Using PBEsol in VASP, we will search for the strain along [010] under uniaxial stress at which the volume per atom of Si4Sn3C (Pm) comes to 21.725 Å³, allowing a deviation of 0.008 Å³. Before you choose, check which settings are available. The calculations exist only for 0, +1, +2 and +3 %.

The first calculation, at 0 %, gives 21.614 Å³.
So far the value is too low. Since stretching a crystal usually gives it more volume, the next setting should lie on the side this points to, so we try +2 %. It gives 21.748 Å³.
The target lies between the results at 0 % and +2 %, so the next run is at +1 %, between the two. It gives 21.727 Å³.
Since this lies within the tolerance, no further runs are needed.
For a finer answer, interpolation between the runs puts exactly 21.725 Å³ at roughly +0.98 %.